This section seeks the biaxial strain in the (001) plane that brings the electronic permittivity of LiInO2 (I4_1/amd) to 4.571, within 0.008. The calculations are done with PBEsol in VASP 6.6.1. Only the settings 0, +1.2, +2.4 and +3.6 % were available for the runs.

Starting at 0 %, the calculation gives 4.411. Because the opening run already used the outermost setting and came out too low, the search could move in one direction only. The next run used +1.2 %, with the result 4.474. According to a linear estimate from the last two runs, the target lies near +3.0 %. The closest available setting, +3.6 %, gives 4.577. Since this result is close enough to the target of 4.571, the search ends.